## A search over strain along [11-20] under uniaxial stress for the wanted uniaxial stress of Li2F (CdI2 type)

The goal is a uniaxial stress of 1.2 GPa for Li2F (CdI2 type), within 0.1 GPa. We look for the strain along [11-20] under uniaxial stress that gives it. The runs use PET-OMAD-S in UPET 0.3.1. There are runs at -1.6, -0.8, +0.8 and +1.6 %. Those are the only settings we can use.

We start at +0.8 %. The result is 0.6 GPa. The value came out too low. What we know is that more stretching needs more tensile stress. So +1.6 % is the sensible next step. It gives 1.2 GPa. That result falls inside the tolerance. The search ends here, with two runs in total.